The aim is to find which of 12 crystals that contain chromium has a density of 4.21 g/cm³, to within 0.20 g/cm³. The density is calculated for one candidate at a time with PBE in VASP 6.6.1. The table below gives the known mean atomic mass of every candidate.

```
candidate         structure  mean atomic mass (u)
MnCrB8                 P2/m                  19.3
CrRu2Si             Heusler                  70.6
Cr3FeSi4                 R3                  40.5
Cr2MoN3                Immm                  40.3
CrCdO2                 Cmmm                  49.1
NbCrMo4N6              P3m1                  51.1
Nb2CrN3                Immm                  46.6
Cr3NiO6                  R3                  31.1
TiTa2CrO8              Imm2                  49.1
CrPbO3     cubic perovskite                  61.4
Cr3Fe3Pb2             P-6m2                  92.2
CrHO2                  Pnma                  21.3
```

For crystals that contain chromium, previous results suggest that the density is mostly higher when the mean atomic mass is higher, and the candidates are chosen with this in mind.

1. The first calculation, for CrRu2Si, gives a density of 9.08 g/cm³.
2. As the result is too high, the search moves to a lower mean atomic mass, choosing MnCrB8 (19.3 u). This gives 4.39 g/cm³.

The search is complete after two runs, as this is the crystal sought.